For MoSiC2 (P6_3mc), which biaxial strain in the (0001) plane gives a mean nearest-neighbour distance of 1.9238 Å, within 0.0009 Å? I find out by running SevenNet-l3i5 calculations in SevenNet 0.13.0. Runs are available at -1, 0, +1 and +2 % and at no other setting.

The first calculation is at +2 %. It gives 1.9301 Å. With the value too high, I look at what we know: stretching a crystal usually moves its atoms apart. This points me to +1 %, and that run gives 1.9237 Å.

That meets the target: at +1 %, the result is 1.9237 Å, after two runs in total. If I interpolate between the runs, I expect exactly 1.9238 Å at about +1.02 %.